The task is to find, among 11 crystals that contain caesium, a crystal whose band gap is 1.01 eV to within 0.10 eV. Candidates are computed one by one with PBEsol in SIESTA 5.4.2. Note for reference: the atomic positions and cells were relaxed with r2SCAN before these calculations were run.

As a guide, the following table lists the mean atomic mass of each candidate, which is known beforehand.

| candidate | structure | mean atomic mass (u) |
|---|---|---|
| Cs2AlAuI6 | P4/mmm | 125.12 |
| CsRbPb2Br6 | Pmn2_1 | 111.22 |
| Cs3YBr6 | Fm-3m | 96.71 |
| CsAuC2N2 | R-3 | 63.65 |
| Cs2TiAg2Te4 | P4_2/mcm | 115.54 |
| Cs2AgBiBr6 | Fm-3m | 106.21 |
| Cs2AgBiI4Br2 | I4/mmm | 125.01 |
| Cs4CdPb3Br12 | Im-3m | 111.22 |
| Cs2PtH3F3 | Fmm2 | 57.88 |
| Cs2AgBiI5Br | I4mm | 129.71 |
| CsNaNb2O6 | P4/mmm | 43.77 |

Earlier results for crystals that contain caesium show that those with a higher mean atomic mass mostly have a smaller band gap. This guides the choice of the next candidate.

We start with Cs2AgBiI5Br, whose band gap comes out as 0.82 eV. The result lies below the target. We therefore move to Cs2AlAuI6, with a lower mean atomic mass of 125.12 u, and obtain 0.00 eV. The result for Cs2AlAuI6 runs against the guide and away from the target, which shows that the mean atomic mass alone does not settle the matter. The search continues. To bring the value up, we pick Cs3YBr6, whose mean atomic mass of 96.71 u is lower. This yields 4.13 eV. Fitting a straight line to the last two results gives a mean atomic mass of about 118.17 u for the target. The best match left is Cs2TiAg2Te4, with 115.54 u, and it gives 1.06 eV. The search is therefore over: this crystal meets the requirement.